## Identifying a crystal with the required formation energy among crystals that contain zinc

The aim is to identify which of 13 crystals that contain zinc has a formation energy of −0.6069 eV/atom, within 0.0500 eV/atom. The formation energy is calculated for one candidate at a time, using PBEsol in GPAW. The mean atomic mass is already known for each candidate and is listed in the following table.

```
candidate       structure  mean atomic mass (u)
Mg2ZnGe3S6           P2/m                    44
Zn4TeSe2S            Pmm2                    72
Mg2ZnCdS4              Cm                    44
Zn2Cd2GeSn3O12         R3                    49
Zn5Sb                 R32                    75
ZnCO3                R-3c                    25
MgZn2Au           Heusler                    88
Mg2ZnCdS4              Pm                    44
CaZnCd2O4            Amm2                    49
MgZn3SeS3              Cm                    49
Zn2PbSe3             Immm                    96
NaZnCuTe2           P-4m2                    81
Mg3ZnS4                Cm                    33
```

Previous calculations on crystals that contain zinc show a tendency for the formation energy to be higher when the mean atomic mass is higher. This tendency informs the choice of the next candidate.

1. The search begins with Mg2ZnGe3S6. Its formation energy is calculated to be −0.7220 eV/atom.
2. Being below the target, this result points to a crystal with a higher mean atomic mass. Zn2Cd2GeSn3O12, whose mean atomic mass is 49 u, gives −1.5439 eV/atom.
3. The result for Zn2Cd2GeSn3O12 moved away from the target, contrary to the rule of thumb, which shows that the mean atomic mass is not the only factor. The search continues. Since the result falls short of the target, the next candidate should have a higher mean atomic mass. MgZn2Au, at 88 u, is selected and yields −0.2408 eV/atom.
4. A straight line through the last two results places the target at a mean atomic mass of about 77 u. Of the remaining candidates, Zn5Sb comes closest, at 75 u, and gives 0.1233 eV/atom.
5. The outcome for Zn5Sb runs against the rule of thumb, as it moves away from the target. The mean atomic mass is therefore not a complete guide, and further candidates are considered. Since the result exceeds the target, the next candidate should have a lower mean atomic mass. Zn4TeSe2S, at 72 u, is selected and yields −0.6122 eV/atom.

With this result the search is complete after five runs. The crystal matches −0.6069 eV/atom within the tolerance.